Among 11 crystals that contain cadmium, the aim was to find one with a volume per atom of 16.01 Å³, within 0.70 Å³. Each candidate was calculated separately with SevenNet-l3i5 in SevenNet.

The known mean atomic mass of the candidates is listed in the next table.

```
candidate                  mean atomic mass (u)
MnCdTe2 (R3m)                            105.64
ZnCdHgS3 (Imm2)                           79.09
Sr2Cd5Ag5 (P-6m2)                        106.39
ZrCdCu2Se4 (I-42m)                        80.83
MgCd3O4 (Amm2)                            53.19
MgIn4CdO8 (F-43m)                         51.71
ZrAlCd2 (Heusler)                         85.76
Cd6Sb3As (R-3m)                          111.47
NdCd (CsCl type)                         128.32
CsCdF3 (cubic perovskite)                 60.46
MgZn2CdO4 (Cm)                            41.43
```

The choice was guided by earlier results for crystals that contain cadmium, in which a higher mean atomic mass was mostly found together with a larger volume per atom.

The search began with MgZn2CdO4. Its volume per atom came out as 13.45 Å³. This was too low, so a crystal with a higher mean atomic mass was chosen next: MgIn4CdO8, whose mean atomic mass was 51.71 u. It gave 13.93 Å³. A linear estimate from the last two results placed the target at a mean atomic mass of about 96.26 u. The nearest candidate left was MnCdTe2 (105.64 u), which gave 34.15 Å³. The last two results, joined by a straight line, pointed to a mean atomic mass of about 57.26 u. The next candidate was therefore CsCdF3, with 60.46 u, and it gave 19.01 Å³. A linear estimate based on the last two results gave a mean atomic mass of about 51.51 u. The closest remaining candidate, MgCd3O4 at 53.19 u, gave 15.84 Å³. This crystal was therefore the one sought, found after five runs.